# A hunt through crystals of space group F-43m for a given maximum zone-centre phonon frequency without LO shift

The search covers 13 crystals of space group F-43m. The goal is a maximum zone-centre phonon frequency without LO shift of 712.8 cm⁻¹, within 20.0 cm⁻¹. One by one, candidates get a MACE-MPA-0 calculation in MACE. The mean atomic mass of every candidate is already known. The table lists it.

| candidate | mean atomic mass (u) |
|---|---|
| CaMgAl4O8 | 21 |
| TaPd5 | 119 |
| TiCo4W | 78 |
| LaTiAlSnO6 | 43 |
| LiMgAuSn | 87 |
| Al4FeHgS8 | 44 |
| AlCu2Ru | 64 |
| MnGaNiPt | 95 |
| TiAlCuIr | 83 |
| KBaHfNbO6 | 54 |
| AlFeNiRu | 61 |
| FeCoRuSi | 61 |
| Fe2CoGe | 61 |

The choice follows a trend seen in earlier results for crystals of space group F-43m. In these crystals, the maximum zone-centre phonon frequency without LO shift mostly falls as the mean atomic mass rises. A higher mean atomic mass usually means a lower maximum zone-centre phonon frequency without LO shift.

1. For TiCo4W, the first candidate, the maximum zone-centre phonon frequency without LO shift is 356.3 cm⁻¹.
2. The result is below the target. We turn to a crystal with a lower mean atomic mass: LaTiAlSnO6, at 43 u. Its result is 768.7 cm⁻¹.
3. Draw a straight line through the last two points. It reaches the target at a mean atomic mass of roughly 48 u. Al4FeHgS8, at 44 u, is the closest match left. It gives 418.7 cm⁻¹.

The search has not found the crystal it was after. Its mean atomic mass should be between 43 u and 44 u, judging by the results so far and by the rule that steered the search. None of the candidates not yet tried lies there. The nearest result was for LaTiAlSnO6, at 768.7 cm⁻¹.